We want the strain normal to the plane of ReMo3S8 (P-6m2) to be 0.849 %, within 0.100 %, and vary the biaxial strain in the (0001) plane to get there. The calculations use PBE+D3(BJ) in the unnamed code. Only the following settings can be run: -3, -1.5, +1.5 and +3 %.

We start at +3 % and obtain -1.117 %. The value so far is too low. Since a crystal that is stretched in a plane usually gets thinner across it, the next setting should lie on the side that corrects this, so the next run uses +1.5 %. It gives -0.616 %.

The linear estimate from the last two runs is about -2.9 %. The nearest setting that can be used is -3 %. It gives 1.878 %. A straight line through the last two runs reaches the target at about -1.1 %. The nearest available setting is -1.5 %, which gives 0.845 %. This is within the tolerance, so the search stops here.